Setting the density of WC (R3m) through the biaxial strain in the (0001) plane

At what biaxial strain in the (0001) plane does WC (R3m) reach a density of 16.28 g/cm³, to within 0.04 g/cm³? I run rev-vdW-DF2 calculations in VASP to answer that. I can run the calculations at -3.6, -2.4, -1.2 and 0 % and at no other settings.

My first run is at −2.4 %. It gives 16.04 g/cm³.

So far the value comes out too low. I choose −3.6 % next because stretching a crystal usually lowers its density, and it gives 16.30 g/cm³. This lies within the tolerance, so I stop the search.